We look for the pressure that brings the lattice parameter a of HfCdB2O6 (R-3) to 4.8714 Å, to within 0.0020 Å, with PBEsol calculations run in Quantum ESPRESSO. The available settings are 0, 1.5, 3, 4.5 and 6 GPa, and no others.

The first run, at 0 GPa, gives 4.9026 Å. The current result is too high. Because pressure usually shortens the lattice parameters, the step goes to 3 GPa. It gives 4.8856 Å.

The linear estimate from the last two runs is about 5.5 GPa, so the next run is at 6 GPa, the closest available setting: 4.8709 Å. The result is close enough to 4.8714 Å, and the search ends here.

Below are the runs described above, in order of execution.

| pressure (GPa) | a (Å) |
|---|---|
| 0 | 4.9026 |
| 3 | 4.8856 |
| 6 | 4.8709 |